At what share of Se replaced by Te does the linear thermal expansion coefficient at 300 K of ZnSe (zinc blende) come to 7.96 ×10⁻⁶/K, within 0.05 ×10⁻⁶/K? Calculations with PET-OMAD-S in UPET answer this. The computed data cover only the settings 0, 25, 50, 75 and 100 %.

A first calculation at 0 % yields 6.90 ×10⁻⁶/K. With the first run at the end of the range already too low, the remaining candidates lie on one side. Of these, 25 % comes next and gives 7.72 ×10⁻⁶/K. Continuing in the same direction to 50 % gives 7.80 ×10⁻⁶/K. By a straight line through the two latest runs, the target lies at about 100 %, so 100 % is next, giving 8.37 ×10⁻⁶/K. A linear estimate places the target at about 64 %. The run at the nearest setting, 75 %, yields 7.93 ×10⁻⁶/K. This meets the target of 7.96 ×10⁻⁶/K: at 75 % the value is 7.93 ×10⁻⁶/K, after five runs.